For Si (P6_3/mmc), I want to know at which thickness of a hydrogen-capped film with (10-10) faces the electron affinity equals 3.693 eV to within 0.010 eV. I run GPAW 26.7.0 with PBEsol at a series of settings to find out. All structures were relaxed beforehand with PBE, and I kept them fixed for the calculations reported here. For this question I am limited to the settings 6.7, 10, 13.3 and 16.7 Å, and I cannot place runs between them.

I started at 13.3 Å, which gives 3.868 eV.

The result lies above the target. To find out which way to go, I added a run at 16.7 Å, with a result of 3.901 eV.

The last step went the wrong way. The next run, at 6.7 Å on the opposite side, gives 3.692 eV.

This meets the target within the tolerance, so I concluded the search after three runs.

Below is the full list of my runs up to this point, given in the order I ran them.

| thickness (Å) | electron affinity (eV) |
|---|---|
| 13.3 | 3.868 |
| 16.7 | 3.901 |
| 6.7 | 3.692 |